**Finding the biaxial strain in the (001) plane that gives FePt (P4/mmm) a target density**

This page tracks a search for the biaxial strain in the (001) plane that brings the density of FePt (P4/mmm) to 15.73 g/cm³ within 0.01 g/cm³, with each run done in LAMMPS at the MEAM level. The calculations can only be carried out at -1.6, -0.8, 0, +0.8 and +1.6 %, so the answer has to come from among these settings.

At 0 %, the first calculation yields 15.62 g/cm³.

Our current value is too low. Physics points the way here: stretching a crystal usually lowers its density. Following that, we moved to -1.6 % and obtained 15.73 g/cm³. This meets the tolerance, and the search is finished.